**Finding the strain along [010] under uniaxial stress that gives Sc2AlIn3N6 (Amm2) a chosen transverse strain**

The question here is at which strain along [010] under uniaxial stress the transverse strain of Sc2AlIn3N6 (Amm2) comes within 0.1 % of 0.5 %. I answered it with PBEsol calculations in VASP. I can only run the calculation at the following settings: -3, -1.5, +1.5 and +3 %.

My first run was at +1.5 %, and the result is -0.4 %. So far the value is too low. Since a crystal that is stretched in one direction usually shrinks across it, I moved to -3 %, which gives 1.0 %. A straight line through the last two runs reaches the target at about -1.4 %. The nearest setting available is -1.5 %, which gives 0.5 %. The result meets the target of 0.5 % within the tolerance, so the search ends after three runs.